The aim is to find the strain along [11-20] under uniaxial stress at which the volume per atom of HfTiNb2C2N2 (P3m1) reaches 11.003 Å³, to within 0.009 Å³. Calculations with r2SCAN in VASP are used for this. The available settings are limited to -1, 0, +1 and +2 %.

First run: 10.935 Å³ at 0 %. +2 % is chosen next because the value is too low and stretching a crystal usually gives it more volume. It gives 11.061 Å³. A straight line through the last two runs reaches the target at about +1.1 %. The nearest available setting is +1 %, which gives 10.998 Å³. That is close enough to 11.003 Å³, and the search finishes here.